Screening of crystals that contain strontium for a set elastic constant C12

Which of 9 crystals that contain strontium has an elastic constant C12 of 103 GPa, within 3 GPa? The elastic constant C12 is calculated with SevenNet-l3i5 in SevenNet, one candidate at a time. Earlier calculations give the formation energy for each candidate, as listed below.

```
candidate            structure  formation energy (eV/atom)
Ba2SrNb3O9               P-3m1                      -2.762
Sr2TiPbO6                 P4mm                      -2.375
SrNbO3        cubic perovskite                      -2.760
Sr3SnO                   Pm-3m                      -1.519
Ba2Sr2P2O               I4/mmm                      -1.570
SrAlP                   P4/nmm                      -0.650
BaSr2HfTi2O9             P-3m1                      -3.196
Sr2HfTiO6                 P4mm                      -3.248
Sr2Cd5Co5                P-6m2                       0.069
```

Guiding the choice here is a trend from earlier results for crystals that contain strontium, in which a higher formation energy mostly comes with a lower elastic constant C12.

The search begins with Sr3SnO, which gives 23 GPa.

BaSr2HfTi2O9 follows, as its formation energy of -3.196 eV/atom is lower and the last result was too low. The result is 101 GPa.

This matches the target of 103 GPa within the tolerance, and after two runs the crystal sought has been found.